Here is how I found the strain along [0001] under uniaxial stress at which Al2AsP (R3m) has a mean nearest-neighbour distance of 2.3982 Å, to within 0.0007 Å. All runs were done with PBEsol in VASP. I should add that I can only run the calculations at -0.5, 0, +0.5 and +1 % and at nothing in between.

The first run, at +1 %, gave 2.3998 Å.

Since the value was too high and stretching a crystal usually moves its atoms apart, the sensible next step was +0.5 %. It gave 2.3962 Å.

The search ended without a match. The target of 2.3982 Å lies between the results for the neighbouring settings +0.5 % and +1 %, but neither comes within the tolerance. +1 % is the closer one, giving 2.3998 Å. Interpolating linearly between the two, the target would be reached at about +0.78 %.